## Finding the pressure that gives SrZrAl2O6 (R32) a chosen change in volume per atom

Suppose we need the change in volume per atom of SrZrAl2O6 (R32) to be -3.315 %, within 0.400 %. We find the pressure that achieves this by calculating with MACE-MPA-0 in MACE 0.3.16 at one setting after another. Keep in mind that the search is limited to the settings 4, 8, 12 and 16 GPa, because runs can only be carried out at these.

To start, we try 4 GPa, which gives -2.190 %.

We started at the edge of the range of settings. That result was too high, which left only the settings on one side as candidates. Of these, 12 GPa came next, with a result of -5.852 %.

Drawing a straight line through the last two results, we expect the target near 6.5 GPa. We take the closest setting we can, 8 GPa, and get -4.121 %.

The target of -3.315 % falls between the results of the neighbouring settings 4 GPa and 8 GPa. Because neither result is within the tolerance and there is nothing in between to try, the search ends here. The closest result, -4.121 %, comes from 8 GPa. A straight-line estimate between the two gives about 6.3 GPa.